The share of Bi replaced by Sc at which the lattice parameter a of Bi2SeO2 (I4/mmm) reaches 3.74 Å, within 0.02 Å, is sought by calculations with PBE in CP2K. No settings other than 0, 25, 50, 75 and 100 % can be used for runs.

A first run is made at 50 % and gives 3.82 Å. A second run at 25 % is needed, because the first value is too high and one run gives no direction. It yields 3.89 Å. By linear estimate, the target should be reached at about 79 %. The next run is therefore made at 75 %, which gives 3.73 Å. With this, 3.74 Å is reached within the tolerance, and no further setting is tried.